We want the minimum direct gap of PbS (rock salt) to be 0.29 eV, give or take 0.01 eV. The setting we change is the biaxial strain in the (001) plane. Each run is an optB86b-vdW calculation in VASP. The calculations can be done at -1.5, -0.75, 0, +0.75 and +1.5 %. No other settings are available.

We start at 0 %. The result is 0.40 eV. That is too high. One run does not tell us which way to go, so we try a second setting, −0.75 %. It gives 0.35 eV. Using a straight line through the last two runs, we expect the target near −1.65 %. The closest setting is −1.5 %, and it gives 0.29 eV. The search ends here, after three runs, since this result meets the target within the tolerance.